# Finding the biaxial strain in the (100) plane for a target maximum atomic spin moment in KFe2BiAs (I4mm)

We look for the biaxial strain in the (100) plane at which KFe2BiAs (I4mm) has a maximum atomic spin moment of 2.381 μB. A deviation of up to 0.005 μB is accepted. The calculations use r2SCAN in VASP. The structures used here were not relaxed with the same method. Their relaxation had been done with PBEsol. Runs can be carried out at 0, +0.75, +1.5 and +2.25 % and at no other settings.

A first calculation at +0.75 % yields 2.322 μB. This value is too low. One run does not show which way to go. A second run is therefore made at +2.25 %. It gives 2.379 μB. This value is close enough to 2.381 μB. The search ends after two runs.